For ScAlO3 (R-3c) we seek the pressure that brings its change in volume per atom to -7.7 %, allowing a tolerance of 0.3 %. The calculations are run with PBEsol in VASP 6.6.1. Runs are available at 5, 10, 15 and 20 GPa only, so the answer must be sought among these settings.

At 15 GPa the calculation gives -6.3 %.

Since the result is too high and its trend is not yet known, a second calculation is carried out at 20 GPa, giving -7.9 %.

We are within the tolerance, so the search is complete.

To hit -7.7 % exactly, interpolation between the runs points to a setting of about 19.38 GPa.